Target: a mean nearest-neighbour distance of 2.6210 Å (within 0.0006 Å) for SnBi2S6 (R3). The biaxial strain in the (0001) plane is varied and each setting is calculated with PBE+D3(BJ) in VASP. The entries for this crystal cover -1, 0, +1 and +2 % and no other settings.

The first run, at 0 %, gives 2.6169 Å. So far the value is too low. It is known that stretching a crystal usually moves its atoms apart. Accordingly +2 % is tried next and yields 2.6247 Å. The last two results, joined by a straight line, point to about +1.1 %. At +1 %, the nearest setting, the result is 2.6208 Å. The result meets the target of 2.6210 Å within the tolerance. The search is complete.